# Pressure as a control on the density of MnAu2 (I4/mmm)

Calculations with PBE in VASP are used to determine the pressure at which MnAu2 (I4/mmm) has a density of 14.72 g/cm³, to within 0.07 g/cm³. It should be kept in mind that the calculations were restricted to 0, 5, 10 and 15 GPa.

At 10 GPa, the initial run returns 15.72 g/cm³.

The current value is too high, and the physics offers a clear guide here: pressure raises the density. Following this, the search turns to 0 GPa, where the value is 14.72 g/cm³. This meets the target of 14.72 g/cm³ within the tolerance, which concludes the search after two runs.